**Crystals that contain germanium selected by effective electron mass**

Which of 17 crystals that contain germanium has an effective electron mass of 0.267 mₑ, to within 0.020 mₑ? The effective electron mass is obtained candidate by candidate from r2SCAN calculations in VASP. A relaxation with PBEsol preceded these calculations and supplied the crystal structures.

From earlier calculations, the candidates have the following values of minimum direct gap.

```
candidate	minimum direct gap (eV)
Al2SiGeO7 (Cm)	4.4
Hf2GeO6 (P-3m1)	2.8
CsNaGeF6 (F-43m)	6.8
SiGe3Sn2N8 (Cm)	1.6
GeSnPb2S6 (Amm2)	1.7
Sr4GeBr4 (P-43m)	0.4
Cs2Ge2I3Cl3 (P-4m2)	0.5
Hf2GeSnO8 (Immm)	2.7
SiGeSn2O8 (Cmm2)	2.1
ZrHfGe2O8 (Amm2)	1.6
Y2SiGeO7 (C2/m)	5.1
Mg2GeSnO6 (R3)	4.0
Si3GeO8 (R-3)	3.6
SiGe2SnO8 (P3m1)	3.5
Hf3GeO8 (P2/m)	3.1
Ge4SnTe4S (R3m)	0.5
Si2Ge3SnN8 (Pm)	2.7
```

The choice of candidates rests on a trend seen in earlier results for crystals that contain germanium, where a larger minimum direct gap mostly comes with a larger effective electron mass.

For the first candidate, Ge4SnTe4S, the calculation gives 0.121 mₑ. Since the result is too low, GeSnPb2S6 is chosen next for its larger minimum direct gap (1.7 eV). Its calculation yields 0.230 mₑ. The last two results, taken on a straight line, point to a minimum direct gap of about 2.1 eV. The closest remaining crystal, SiGeSn2O8 with 2.1 eV, gives 0.256 mₑ. The result matches the target of 0.267 mₑ within the tolerance, so this is the crystal that was looked for.